Runs with r2SCAN+D3(BJ)-ATM in the unnamed plane-wave code are used to find the biaxial strain in the (0001) plane at which Ca3Ag3As2P (P-6) reaches a mean nearest-neighbour distance of 2.824 Å. A deviation of up to 0.005 Å is accepted. We can run at -2.4, -1.2, 0, +1.2 and +2.4 %. No other settings are possible.

A run at 0 % comes first. It gives 2.775 Å. The current value is too low. The next setting follows from physics, because stretching a crystal usually moves its atoms apart. We choose +1.2 %. It yields 2.798 Å. A straight line through the two latest points suggests +2.6 %. Running at +2.4 %, as close as the settings allow, gives 2.821 Å. This result meets the target. The search stops after three runs.

All runs described above are listed here in order.

```
strain (%)  mean nearest-neighbour distance (Å)
0                                         2.775
1.2                                       2.798
2.4                                       2.821
```